# Finding the biaxial strain in the (001) plane that gives Ca3FeCu2O6 (P4/mmm) a chosen mean nearest-neighbour distance

We want to know at which biaxial strain in the (001) plane the mean nearest-neighbour distance of Ca3FeCu2O6 (P4/mmm) comes to 2.106 Å, allowing a deviation of 0.001 Å. Calculations with PET-OMat-S in UPET 0.3.1 give the answer. The runs can only be made at the following settings: 0, +0.5, +1 and +1.5 %.

The search begins with a run at 0 %, which gives 2.089 Å.

We know that stretching a crystal usually moves its atoms apart. With the current value too low, this points to +0.5 % as the next setting, which gives 2.098 Å.

A straight line through the last two runs reaches the target at about +0.94 %. The nearest available setting is +1 %, which gives 2.106 Å.

With this result close enough to 2.106 Å, the search ends after three runs.